For TiNbO4 (P-4m2), we seek the pressure that yields a volume per atom of 9.889 Å³ to within 0.020 Å³, by means of PBEsol calculations in VASP 6.6.1. Runs are available exclusively at 0, 1.5, 3 and 6 GPa, and no intermediate settings were examined.

Starting at 0 GPa, we obtain 10.052 Å³.
The result to date is too high. It is established that pressure lowers the volume per atom, so the search continues with 3 GPa, for which a value of 9.883 Å³ is obtained.
The target is reproduced within the tolerance, and the search terminates at this point.
The interpolated setting for exactly 9.889 Å³ is approximately 2.89 GPa.